# A search among crystals of space group P-3m1 that contain oxygen for a chosen mean nearest-neighbour distance

The task: among 8 crystals of space group P-3m1 that contain oxygen, find one with a mean nearest-neighbour distance of 1.8659 Å, within 0.0050 Å. Each candidate is calculated in turn with LDA+U in SIESTA 5.4.2.

We already have the mean atomic mass for all candidates:

```
candidate  mean atomic mass (u)
ScInCu2O4                  43.9
AlGaCu2O4                  36.0
Ca2NiPtO6                  43.0
TiGeO4                     30.7
ScAlCu2O4                  32.9
Sr2NiPtO6                  52.5
AlInCu2O4                  41.6
ScGaCu2O4                  38.2
```

The choice is guided by earlier results. In crystals of space group P-3m1 that contain oxygen, a higher mean atomic mass mostly comes with a larger mean nearest-neighbour distance.

Candidate one is Sr2NiPtO6. Its calculated mean nearest-neighbour distance is 2.0323 Å. That is too high. So a crystal with a lower mean atomic mass comes next: ScGaCu2O4, whose mean atomic mass is 38.2 u. It gives 1.8742 Å. By a straight line through the last two points, the target needs a mean atomic mass near 37.4 u. AlGaCu2O4 is closest, at 36.0 u, and gives 1.8610 Å. It meets the tolerance. This crystal is the answer, found after three runs.